Selecting the pressure for a given minimum direct gap in PtS (P4_2/mmc)

The aim is to determine the pressure at which the minimum direct gap of PtS (P4_2/mmc) reaches 0.59 eV to within 0.01 eV. The question is addressed through calculations with PBEsol in VASP. Runs were possible at 0, 2.5, 5, 7.5 and 10 GPa only, and the discussion below is confined to these settings.

The search begins at 0 GPa, where the result is 0.46 eV. An extreme setting was chosen for the first run, and the result falls short of the target. Consequently the search is confined to one side of the range. The next run, at 2.5 GPa, returns 0.50 eV.

A linear estimate based on the last two runs places the target near 8.1 GPa. The closest setting that can be used is 7.5 GPa, and there the result is 0.57 eV. The straight line defined by the last two results crosses the target at roughly 8.9 GPa. The run at 10 GPa, the nearest setting, gives 0.59 eV. With this result, the target of 0.59 eV is met within the tolerance, and the search concludes after four runs.